Candidates from crystals that contain antimony with a required estimated Vickers hardness

We look for a crystal among 15 crystals that contain antimony whose estimated Vickers hardness is 6.04 GPa, to within 0.09 GPa. Each candidate is calculated in turn with PET-MAD-S 1.6+D3(BJ), using UPET 0.3.1. For each candidate, the bulk modulus is already known from previous calculations. The values are:

| candidate | structure | bulk modulus (GPa) |
|---|---|---|
| Al3InSbAsP2 | Pmm2 | 66.2 |
| Al3Ga3Sb3AsP2 | P31m | 65.3 |
| Ga2InSb3 | Imm2 | 47.5 |
| Al3GaSbAs3 | R3m | 63.9 |
| Ga2In2SbAs2P | C2 | 59.4 |
| GaSb | wurtzite | 51.8 |
| Ga2In2Sb2AsP | P1 | 55.8 |
| AlGaIn3Sb5 | Cm | 46.4 |
| Ga5Sb2P3 | R3m | 66.5 |
| In4SbAs3 | P-43m | 53.5 |
| Al3SbAsP | Imm2 | 66.1 |
| Ga4SbAs3 | Amm2 | 61.6 |
| Ga3In2SbAs4 | I-4m2 | 58.5 |
| Ga3In3Sb2As2P2 | Pmn2_1 | 58.8 |
| Ga3InSb4 | P-43m | 47.9 |

Among crystals that contain antimony, a higher bulk modulus has mostly gone together with a higher estimated Vickers hardness in earlier results. The search uses this as a guide.

Starting with Al3GaSbAs3, we obtain an estimated Vickers hardness of 5.40 GPa.

Since the value is too low, the next candidate is Ga5Sb2P3, with a higher bulk modulus of 66.5 GPa. Its result is 6.01 GPa.

It matches the target of 6.04 GPa within the tolerance, and the search stops after two runs.